Effect of share of N replaced by P on the lattice parameter a of AlN (rock salt), with a target value in view

Question: what share of N replaced by P gives AlN (rock salt) a lattice parameter a of 4.3870 Å, within 0.0500 Å? The runs below use PBEsol as implemented in VASP 6.6.1. Runs are available at 0, 25, 50, 75 and 100 % and at no other settings.

The first run, at 100 %, gives 5.0337 Å. My first run used the setting at one end of the range, and its result came out too high. That leaves only settings on one side, so I ran 50 % next, which gives 4.6321 Å.

A straight line through the last two runs reaches the target at about 19 %. The nearest available setting is 25 %, which gives 4.3661 Å. This result lies within the tolerance of the target, and I stop after three runs.